**Adjusting biaxial strain in the (001) plane to reach a set mean nearest-neighbour distance in AlBAs2 (P-4m2)**

At which biaxial strain in the (001) plane would the mean nearest-neighbour distance of AlBAs2 (P-4m2) come to 2.2296 Å, within 0.0020 Å? This was determined by PBEsol calculations in Quantum ESPRESSO 7.5. Only the settings -1, 0, +1 and +2 % were available for the runs.

At +2 %, the first run gave 2.2340 Å. The current value was too high, and stretching a crystal usually moves its atoms apart. Accordingly, 0 % was chosen as the next setting. Its run gave 2.2121 Å. Since the target fell between the values at 0 % and +2 %, +1 % was chosen next. It gave 2.2231 Å. The workflow stopped without success. Neither +1 % nor +2 %, adjacent among the available settings, gave a result within the tolerance, although the target of 2.2296 Å lay between them. +2 % was the closer, giving 2.2340 Å. A linear estimate put the matching setting at about +1.6 %.